We have 12 crystals of space group P-6m2 and want one whose static permittivity is 25.8, give or take 0.9. The static permittivity is calculated with PBEsol in the unnamed code, one candidate at a time.

The table below collects the minimum direct gap of each candidate, taken from earlier calculations.

| candidate | minimum direct gap (eV) |
|---|---|
| KSrCO3F | 4.186 |
| HfSiO4 | 4.874 |
| Sc2AlGaO6 | 3.368 |
| AlGaIn2O6 | 2.124 |
| Sc5GaN6 | 1.540 |
| WN2 | 1.412 |
| Sc5AlN6 | 1.389 |
| LaLuO3 | 2.025 |
| LaScO3 | 1.932 |
| LuGaIn2O6 | 1.492 |
| Mg4Se3S | 2.172 |
| Na3BrCl2 | 3.848 |

We lean on earlier results for crystals of space group P-6m2, in which a larger minimum direct gap mostly goes together with a lower static permittivity.

The search opens with Mg4Se3S. Its static permittivity is 14.1.

To bring the value up to the target, we chose a crystal with a smaller minimum direct gap, namely Sc5AlN6 at 1.389 eV. The result is 26.2.

With that, we have found the crystal we wanted, and no further candidates need checking.